Problem: determine the biaxial strain in the (0001) plane that gives Zn2HgS3 (P3m1) a minimum direct gap of 0.388 eV ± 0.006 eV. Method: LDA, as run in SIESTA. All calculations used structures previously relaxed with r2SCAN. The admissible settings are -1, -0.5, 0, +0.5 and +1 %, and no values between them are computed.

Starting at +1 %, the calculation gives 0.444 eV. An extreme setting was used first, and the value it produced is above the target. Because no setting lies further out, the search proceeds inward to +0.5 %, which gives 0.417 eV. A linear estimate gives about -0.04 %. The next run uses the nearest available setting, 0 %, and yields 0.390 eV. The result lies within the tolerance of the target value, and the search stops after three runs.